The search covers 10 films with (001) faces. The goal is an electron affinity of 2.19 eV within 0.09 eV, calculated for each candidate in turn with MS2 in VASP 6.6.1. All calculations use geometries relaxed beforehand with PBEsol. The table below lists the band gap of each candidate, taken from earlier calculations.

```
candidate,crystal structure,film,band gap (eV)
PbSe(001),–,"9 Å, Pb at the surface",0.915
RbCl(001),rock salt,16.4 Å,5.429
WPbO4(001),I4_1/a,8.9 Å,3.023
Bi2Se3(001),Pnma,11.4 Å,1.246
Ba2PbSe3(001),–,"9 Å, Ba at the surface",1.383
ZnO(001),rock salt,6.4 Å,0.802
MgS(001),rock salt,5.2 Å,3.809
SnF2(001),P4_12_12,12.4 Å,3.466
Mg2PbSe3(001),–,"9 Å, Mg at the surface",0.592
Si5S2O8(001),–,"9 Å, S at the surface",3.356
```

For films with (001) faces, previous calculations show that band gap and electron affinity mostly move in opposite directions. A larger band gap thus points to a smaller electron affinity, and we choose accordingly.

The search begins with PbSe(001). The calculation yields an electron affinity of 3.66 eV. The result lies above the target. You move to a larger band gap and pick Si5S2O8(001) (3.356 eV), which yields 3.96 eV. Contrary to the rule, Si5S2O8(001) moves away from the target. So the band gap is only part of the picture, and the search goes on. Since the value exceeds the target, RbCl(001) comes next, with a larger band gap of 5.429 eV. It gives 0.81 eV. Too low, so you choose SnF2(001), whose band gap is smaller at 3.466 eV. The calculation gives 2.38 eV. A straight line through the two latest results reaches the target at a band gap of about 3.704 eV. The best match left is MgS(001) (3.809 eV), and it yields 2.18 eV. That matches the target of 2.19 eV, and the search ends after five runs.